### A search over biaxial strain in the (110) plane for a given electronic permittivity in LiCl (rock salt)

The aim here is an electronic permittivity of 3.013 for LiCl (rock salt), accurate to 0.004, and the setting to vary is the biaxial strain in the (110) plane. All runs use PBEsol in Quantum ESPRESSO 7.5. The calculations are limited to a fixed set of settings, namely 0, +1.5, +3 and +4.5 %, and no values in between are available.

We begin at 0 % and obtain 3.072. With the first run at one end of the range and its value too high, there is only one direction left to search. +1.5 % comes next and yields 3.042. If we draw a straight line through the last two points, it meets the target near +2.9 %. We take +3 %, the closest setting we have, and obtain 3.012. With this the target of 3.013 is reached within the tolerance, and the search ends after three runs.